A screen of crystals of space group P3m1 by density

Among 11 crystals of space group P3m1, the question is which has a density of 6.10 g/cm³, within 0.10 g/cm³. To answer it, candidates are calculated in turn with PBE+D3(BJ) in GPAW. The following table gives the known mean atomic mass of every candidate.

| candidate | mean atomic mass (u) |
|---|---|
| ZrHfSnS6 | 65 |
| W4SeS7 | 87 |
| Nb2TeSeS2 | 76 |
| NbBiC2 | 81 |
| Ti2WMoS8 | 53 |
| ZrReTeS3 | 84 |
| LiInSe2 | 70 |
| ZrW3Se5S3 | 94 |
| TiW2MoS8 | 64 |
| ZrTiS4 | 45 |
| ZnCdAsI | 95 |

Earlier data on crystals of space group P3m1 show a tendency that helps here. Those with a higher mean atomic mass mostly also have a higher density, and the next candidate is chosen accordingly.

1. The search starts with W4SeS7, which gives 8.13 g/cm³.
2. The value is too high. A lower mean atomic mass should help, so ZrHfSnS6 (65 u) is next. Its result is 4.89 g/cm³.
3. The value is too low. A higher mean atomic mass should help, so Nb2TeSeS2 (76 u) is next. Its result is 6.10 g/cm³.

This is close enough to 6.10 g/cm³, so this crystal is the answer to the search.